The question was which of 11 crystals of space group P-4m2 that contain arsenic came to a lattice parameter a of 4.360 Å, within 0.020 Å. Candidates were calculated one after the other with LDA in VASP. Candidates, with their mean atomic mass already known:

```
candidate	mean atomic mass (u)
CsGaCuAs2	83.2
Ga4AsP3	55.8
Ga6AsP5	54.0
AlGa2Sb4As	91.0
AlGa2AsP4	45.7
In2SbAs	106.6
In3AgAs2Te2	107.2
GaInAs2	83.6
In6AsP5	76.6
Al2SbAs	62.7
NiCu3As2	66.5
```

Earlier results for crystals of space group P-4m2 that contain arsenic showed that those with a higher mean atomic mass mostly had a larger lattice parameter a. This guided the choice of candidates.

1. Run 1 was on Ga6AsP5. The lattice parameter a came to 3.841 Å.
2. Below target, so the search went to In2SbAs, whose mean atomic mass of 106.6 u is higher. Result: 4.425 Å.
3. Since the value was too high, the next candidate needed a lower mean atomic mass. AlGa2Sb4As, at 91.0 u, was run and gave 4.353 Å.

That matched the target of 4.360 Å within the tolerance, and the search among crystals stopped here.